Exercise: which of 14 crystals of space group Cm that contain sulfur has a maximum zone-centre phonon frequency without LO shift of 306.19 cm⁻¹, within 7.00 cm⁻¹? The maximum zone-centre phonon frequency without LO shift is calculated one candidate at a time with PET-OMat-S+D3(BJ) in UPET 0.3.1.

Values of volume per atom for the candidates, known from earlier calculations, are given in the table.

| candidate | volume per atom (Å³) |
|---|---|
| Ga2In2Se3S | 26.1 |
| Sb2As2Te3S3 | 25.5 |
| Ti2Sn3Se5S5 | 22.4 |
| Cd5SnSeS5 | 25.9 |
| GaIn5Se5S | 28.1 |
| WMo3Se2S6 | 18.1 |
| Al8Se5S3 | 23.4 |
| ZrHf3Se3S5 | 22.8 |
| Sn3Se2S4 | 23.8 |
| W2Mo2Te3S5 | 20.9 |
| Hf2SnSe3S3 | 23.5 |
| In8Se5S3 | 28.3 |
| Sn4Se3S5 | 23.9 |
| HfSn2SeS5 | 22.9 |

Among crystals of space group Cm that contain sulfur, a larger volume per atom mostly goes with a lower maximum zone-centre phonon frequency without LO shift, according to earlier results. The search uses this rule. For Ga2In2Se3S, the first candidate, the calculation gives 286.25 cm⁻¹. The result falls short of the target. We therefore choose Cd5SnSeS5, whose volume per atom is smaller (25.9 Å³), and obtain 303.68 cm⁻¹. This is the required crystal. The search took two runs.